# Finding the biaxial strain in the (001) plane that gives NbC (rock salt) a target Fermi velocity

At what biaxial strain in the (001) plane does NbC (rock salt) reach a Fermi velocity of 8.168 ×10⁵ m/s, to within 0.020 ×10⁵ m/s? Calculations with PBEsol in Quantum ESPRESSO 7.5 can settle this. The settings available are 0, +0.8, +1.6 and +2.4 %. No other values can be run.

The first run, at 0 %, gives 8.208 ×10⁵ m/s. Too high on the first try, and that try was already at one end of the range. So the remaining candidates all lie on one side, and the next run uses +1.6 %, giving 7.998 ×10⁵ m/s. Since 0 % and +1.6 % bracket the target, I tried +0.8 %, which lies between them. That gives 8.105 ×10⁵ m/s. Neither 0 % nor +0.8 % is within the tolerance, although the target of 8.168 ×10⁵ m/s sits between their results and no setting lies between them. The closest result belongs to 0 %: 8.208 ×10⁵ m/s. A linear estimate places the target at about +0.31 %.